Finding a crystal with the right minimum direct gap among crystals that contain gallium

Which of these 14 crystals that contain gallium has a minimum direct gap of 0.90 eV? We accept anything within 0.10 eV and check candidates one by one with r2SCAN calculations in the unnamed plane-wave code. Earlier calculations give us the volume per atom of every candidate, as listed here:

```
candidate     structure  volume per atom (Å³)
ZnAlGaO4            R3m                  10.3
Ga2CdS4             I-4                  22.9
AlGaO3             R-3c                   9.2
Al2GaInBP5          R3m                  19.7
ScGaO3           Pmn2_1                  11.1
GaIn5N6            P3m1                  14.9
GaIn3P4             R3m                  24.4
LuYSc8Ga2N12       C2/m                  11.6
ZnGaAsS             R3m                  21.3
GaCdSbSe            R3m                  28.8
AlGaTeO6        P-42_1m                  10.0
Al5GaN6            P31m                  10.6
Ga5As4P            Imm2                  22.2
ZnGaIn3CdO8         R3m                  12.7
```

We can use a trend from earlier results: among crystals that contain gallium, when the volume per atom goes up, the minimum direct gap mostly goes down. So when the minimum direct gap should be smaller, we pick a candidate whose volume per atom is larger.

The first candidate is Ga2CdS4, which gives 2.72 eV.

The result exceeds the target. The next choice, GaCdSbSe, has a larger volume per atom of 28.8 Å³ and gives 0.57 eV.

This is below the target. The next crystal is GaIn3P4, whose volume per atom of 24.4 Å³ is smaller. It gives 0.90 eV.

This is the crystal we were looking for, so the search ends here.